## Determination of the biaxial strain in the (0001) plane at which Sn2SeS3 (R-3m) attains a target band gap

For Sn2SeS3 (R-3m), the biaxial strain in the (0001) plane giving a band gap of 1.524 eV, with a tolerance of 0.005 eV, was searched for. The calculations were carried out at the mBJ level using VASP. Structural relaxation had been performed with r2SCAN before the calculations reported here. The accessible settings are restricted to -2.4, -1.2, 0, +1.2 and +2.4 %, and no runs are possible at any other value.

The search was started at +2.4 %. The result was 1.501 eV. A value below the target was obtained in the first run, which used a setting at one end of the range. The search is therefore continued on the one remaining side, with 0 %. The result is 1.552 eV.

A straight line through the last two runs reaches the target at about +1.3 %. The nearest available setting, +1.2 %, was used next and gave 1.527 eV. This lies within the tolerance, and the search is ended.